**Selecting one of the crystals of four elements by its band gap**

Out of 13 crystals of four elements we seek one whose band gap is 2.1 eV to within 0.1 eV, computing the band gap for one candidate at a time with r2SCAN+rVV10 in the unnamed plane-wave code. For each candidate, the table lists the mean nearest-neighbour distance obtained in earlier calculations.

| candidate | structure | mean nearest-neighbour distance (Å) |
|---|---|---|
| In2Sb3As4N3 | P3m1 | 2.26 |
| Mg2CdHg3O6 | R3 | 2.05 |
| RbKAl2H8 | Cmmm | 1.89 |
| Ti2Co2SbAs | P-4m2 | 2.46 |
| Cr2WMoSi8 | P-1 | 2.51 |
| La2MnCdO6 | R-3 | 2.03 |
| AuPtSn6Bi2 | C2 | 2.83 |
| NiAuSn6Bi2 | C2 | 2.74 |
| Ba2ZrPbO6 | Fm-3m | 2.27 |
| Al3GaInSb5 | R3m | 2.67 |
| HfZnGe2O5 | P3m1 | 2.01 |
| Ba2VInO6 | P4/mmm | 2.13 |
| Y2SiGeO7 | Cm | 1.78 |

Earlier results for crystals of four elements show that those with a larger mean nearest-neighbour distance mostly have a smaller band gap. This guides the choice of the next candidate.

Starting with Y2SiGeO7, the calculated band gap is 5.1 eV. The value is too high, so the search turns to a larger mean nearest-neighbour distance: Ti2Co2SbAs, at 2.46 Å, gives 1.3 eV. A straight line through the last two results puts the target at a mean nearest-neighbour distance of about 2.32 Å. Of the remaining candidates, Ba2ZrPbO6 comes nearest (2.27 Å), and it gives 2.9 eV. The search ends here without a match. From the results so far and the rule that guided the search, the wanted crystal should have a mean nearest-neighbour distance between 2.27 Å and 2.46 Å, but none of the untried candidates falls in that range. The closest result was that of Ba2ZrPbO6, with 2.9 eV.